Tuning the mean nearest-neighbour distance of ZnO (zinc blende) by biaxial strain in the (001) plane

Target: mean nearest-neighbour distance of ZnO (zinc blende) at 1.9866 Å ± 0.0006 Å. Variable: biaxial strain in the (001) plane. Method PBE+D3, program SIESTA. Runs are available only at -1.2, 0, +1.2 and +2.4 %.

The first calculation, at +1.2 %, gives 1.9951 Å. 0 % was chosen next because stretching a crystal usually moves its atoms apart and the value so far is too high. It gives 1.9908 Å.

A line through the last two results gives about -1.2 %. Nearest setting is -1.2 %, result 1.9864 Å. That meets the tolerance. No further runs needed.